Among 15 crystals that contain boron, we look for one with a density of 4.967 g/cm³, to within 0.300 g/cm³. Candidates are calculated one after another with PBEsol in GPAW. Each candidate comes with its mean atomic mass, which is already known:

```
candidate,mean atomic mass (u)
RbBS3 (P2_1/c),38.49
Mg2CrB6 (P6/mmm),18.39
NaAgB2Te4 (I422),82.86
LaYB4C4 (P4/m),31.91
Zr4Hf2B5C (P3m1),65.66
In2BAs3 (P3m1),77.54
HfCo3B2 (P6/mmm),62.82
Sc6SnB2Sb (P4/mmm),53.18
CoNiB2 (P2_1/m),34.81
BaRh2B2 (I4/mmm),72.95
CoWB (Pnma),84.53
AlB2N3 (Cmc2_1),15.10
MoB2 (R-3m),39.19
BaSnB2O6 (R-3),37.37
V10SiPbB4 (I422),49.25
```

For crystals that contain boron, earlier results link mean atomic mass and density: where the mean atomic mass is higher, the density is mostly higher. This trend guides the choice. Starting with CoWB, the density comes out as 13.980 g/cm³. The result is too high. With a lower mean atomic mass of 15.10 u, AlB2N3 is next and gives 3.490 g/cm³. Linear estimate for the mean atomic mass: about 24.88 u. The nearest remaining candidate, Mg2CrB6 at 18.39 u, gives 3.477 g/cm³. The rule of thumb fails for Mg2CrB6, whose result moved away from the target. The mean atomic mass is therefore not the only thing that counts. As the result was below the target, the next candidate needed a higher mean atomic mass. LaYB4C4, with 31.91 u, gave 4.971 g/cm³. This is the crystal sought. It was found after four runs.